# Finding the pressure that gives Si2SnO6 (C222) a chosen volume per atom

At which pressure does the volume per atom of Si2SnO6 (C222) come to 15.7 Å³, within 0.1 Å³? I used r2SCAN calculations in VASP 6.6.1 to find out. Only the settings 0, 2.5, 5 and 7.5 GPa are open to calculation here.

My first run was at 0 GPa, and the result is 16.1 Å³. The current value is too high. From physics, pressure lowers the volume per atom. The next setting is therefore 5 GPa, and there the value is 15.2 Å³. Drawing a straight line through the last two points puts the target at about 2.2 GPa. At 2.5 GPa, the closest available setting, the result is 15.7 Å³. I accepted this value, since it lies within the tolerance, and made no further runs.